At which biaxial strain in the (100) plane does the density of PdPt3Si3Ge (Pm) come to 11.321 g/cm³, within 0.008 g/cm³? This is determined here by calculations with PBE, carried out in GPAW. Only the settings -1.5, -1, -0.5 and 0 % were available for the runs.

At 0 %, the first calculation gives a value of 11.214 g/cm³. At this point the result is too low. It is known that stretching a crystal usually lowers its density. This points the search toward −0.5 %, where the value is 11.268 g/cm³. A straight line through the last two runs reaches the target at about −0.99 %. The nearest available setting is −1 %, which gives 11.323 g/cm³. The value is close enough to the target, and the search ends after three runs.

The following table gathers every run from the preceding description, in chronological order.

```
strain (%)  density (g/cm³)
0                    11.214
−0.5                 11.268
−1                   11.323
```